Target: a mean nearest-neighbour distance of 2.675 Å for GaSb (zinc blende), with a tolerance of 0.002 Å. The setting to vary is the biaxial strain in the (001) plane, and the calculations use PBEsol in Quantum ESPRESSO 7.5. Only the settings 0, +1.5, +3 and +4.5 % are available, so the search is limited to these values.

The search opens with a run at 0 %, which gives 2.645 Å.
So far the result is too low. We know that stretching a crystal usually moves its atoms apart, so the next run uses +1.5 %. It gives 2.660 Å.
A straight line through the last two runs reaches the target at about +3.0 %. The nearest available setting is +3 %, which gives 2.674 Å.
The run at +3 % gives 2.674 Å, which meets the target of 2.675 Å. The search ends here after three runs.